Which of these 12 crystals that contain thallium has a bulk modulus of 28.7 GPa, give or take 3.0 GPa? We go through them one by one, computing the bulk modulus with PET-MAD-S 1.6 in UPET.

From earlier calculations we already know the formation energy of each candidate, which is listed here:

```
candidate,structure,formation energy (eV/atom)
TlCuSn2P4,I-4,-0.06
Tl2BiSbTe4,C2/m,-0.33
Tl2CS,R-3m,0.84
TiTlCuN2,P-4m2,-0.41
AlTlCu2SeS3,P1,-0.63
TlAuPd2,Pm-3m,-0.18
Tl3Br2Cl,P-6m2,-1.11
CsTiTlCl6,P3m1,-1.89
AlGaTlSb3,P3m1,-0.12
TaNbTl6Se8,P-43m,-0.73
GaTlAsP,Pmm2,-0.15
HfTl2As2S6,P-3,-0.78
```

We lean on earlier results for crystals that contain thallium here, which show that those with a higher formation energy mostly also have a higher bulk modulus.

The first candidate is AlGaTlSb3, with a bulk modulus of 45.5 GPa.

The result is too high, so a crystal with a lower formation energy comes next: TiTlCuN2, with a formation energy of −0.41 eV/atom. It gives 75.8 GPa.

Contrary to the rule of thumb, TiTlCuN2 ends up further from the target. Clearly more than the formation energy matters, but the search continues. We're above the target, so we pick Tl3Br2Cl, whose formation energy of −1.11 eV/atom is lower. That gives 18.8 GPa.

The linear estimate from the last two results is a formation energy of about −0.99 eV/atom. Of those left, HfTl2As2S6 is nearest, with −0.78 eV/atom, and it comes out at 31.3 GPa.

So the search stops here, since this crystal is the one we were after, found after four runs.